Finding a crystal with a wanted minimum direct gap among crystals that contain calcium

Which of 15 crystals that contain calcium has a minimum direct gap of 1.966 eV, within 0.200 eV? We calculate the minimum direct gap for one candidate at a time with HSE06@PBE in GPAW 26.7.0. All crystal structures had been relaxed with PBEsol before these calculations.

The table gives the known mean atomic mass of each candidate.

| candidate | mean atomic mass (u) |
|---|---|
| BaCaC2O6 (R-3m) | 30 |
| CaI2 (Pnnm) | 98 |
| CaZrAl2O6 (P4/mmm) | 28 |
| CaF2 (rutile) | 26 |
| CaSO4 (P6_222) | 23 |
| Ca4Bi2O (I4/mmm) | 85 |
| CaSnF4 (R-3m) | 39 |
| CaIn2Se4 (I-4) | 84 |
| SrCaZr2O6 (P4/mmm) | 41 |
| Ba2CaWO6 (I4/m) | 59 |
| SrCaHfSnO6 (F-43m) | 52 |
| Ca3PCl3 (Pm-3m) | 37 |
| Ca2AsI (R-3m) | 70 |
| CaCd5O6 (P-62m) | 58 |
| CaCdF4 (R-3m) | 38 |

Earlier results on crystals that contain calcium show mean atomic mass and minimum direct gap moving in opposite directions in most cases. So a higher mean atomic mass points to a smaller minimum direct gap.

1. The first candidate is BaCaC2O6. Its minimum direct gap comes out as 6.108 eV.
2. That is too high. So we take a crystal with a higher mean atomic mass: Ca2AsI, at 70 u. It gives 2.639 eV.
3. With a straight line through the last two results, we expect the target near a mean atomic mass of 78 u. We take CaIn2Se4 (84 u) and get 2.580 eV.
4. The result exceeds the target, so a higher mean atomic mass is needed. Ca4Bi2O has 85 u and gives 1.903 eV.

This is the crystal we looked for.